Calculations with PBEsol in Quantum ESPRESSO determine the pressure at which Na2O (antifluorite) has an entropy at 298 K of 21.7 J/(K·mol of atoms), to within 0.2 J/(K·mol of atoms). Runs are available only at 0, 2.5, 5 and 7.5 GPa.

Starting at 0 GPa, the calculation gives 25.2 J/(K·mol of atoms).

Run one sat at the edge of the available settings and came out too high. With one side left to search, 5 GPa is next. Result: 22.5 J/(K·mol of atoms).

By a linear estimate the target lies at about 6.5 GPa. The next run is at the nearest available setting, 7.5 GPa: 21.6 J/(K·mol of atoms).

This meets the target of 21.7 J/(K·mol of atoms) within tolerance, so no further runs are needed.

The table gives every run in chronological order.

```
pressure (GPa)  entropy at 298 K (J/(K·mol of atoms))
0                                                25.2
5                                                22.5
7.5                                              21.6
```